### Tuning the mean nearest-neighbour distance of ZrHf2Si3N8 (P1) by biaxial strain in the (010) plane

For ZrHf2Si3N8 (P1), we need the biaxial strain in the (010) plane at which its mean nearest-neighbour distance comes to 1.8059 Å within 0.0004 Å. We find it with PBEsol runs in VASP. Runs can only be done at -2, -1, 0, +1 and +2 %.

First, at 0 %: 1.8050 Å. The value so far is too low. Since stretching a crystal usually moves its atoms apart, the next run uses +2 %, which gives 1.8083 Å. Linearly, the last two runs point to about +0.5 %. Running at +1 %, the nearest available, yields 1.8070 Å. Since 1.8059 Å falls between the results for the neighbouring settings 0 % and +1 %, and neither is within the tolerance, the search stops here. The nearer result is that of 0 %, 1.8050 Å. A straight line between the two reaches the target at roughly +0.5 %.